Among 9 crystals of three elements, we looked for a crystal whose Young's modulus came to 108 GPa, to within 5 GPa, running SevenNet-l3i5 in SevenNet for one candidate at a time. Earlier calculations had already given us the volume per atom of all the candidates. They are listed here.

| candidate | volume per atom (Å³) |
|---|---|
| TiNb5N6 (P-3m1) | 10.829 |
| Ni2Pt7Ir (Cm) | 14.741 |
| BaPbO3 (cubic perovskite) | 16.547 |
| AlCoAg (R3m) | 14.933 |
| CoSnO3 (R32) | 11.819 |
| LuPd4P2 (P4_2/mnm) | 16.218 |
| Na2TeO4 (Fddd) | 16.172 |
| ZrSnO3 (R3m) | 15.337 |
| MgBe3O4 (P3m1) | 8.221 |

Earlier work on crystals of three elements had shown that a larger volume per atom mostly meant a lower Young's modulus, so we chose accordingly. We picked Na2TeO4 to start with, and it came out at 33 GPa. That was too low, so the next crystal had a smaller volume per atom. It was CoSnO3, with 11.819 Å³, and it gave 121 GPa. It was too high, so we went for a crystal with a larger volume per atom. That was Ni2Pt7Ir, at 14.741 Å³, and it came out at 175 GPa. Ni2Pt7Ir broke the rule of thumb and moved away from the target, so more than volume per atom was at play. The search went on. With the result above the target, we chose ZrSnO3, which had a larger volume per atom at 15.337 Å³, and got 107 GPa. That result met the target, and we were done after four runs.